Calculations with PET-OMAD-S in UPET 0.3.1 are used to determine the pressure at which ZrHfPb2O6 (P4/mmm) has a volume per atom of 13.781 Å³, to within 0.030 Å³. No settings other than 0, 3, 6 and 9 GPa were considered in the runs.

We begin at 0 GPa, where the calculation yields 14.031 Å³. The current value is too high, and the physics offers a clear guide here: pressure lowers the volume per atom. Following this, the search turns to 6 GPa, where the value is 13.571 Å³.

From a linear estimate based on the last two runs, the target should lie near 3.3 GPa. A run at the nearest available setting, 3 GPa, gives 13.790 Å³. The value falls within the tolerance, and the search stops here, having used three runs.

For reference, all of these runs are collected in the following table in the order they were made.

| pressure (GPa) | volume per atom (Å³) |
|---|---|
| 0 | 14.031 |
| 6 | 13.571 |
| 3 | 13.790 |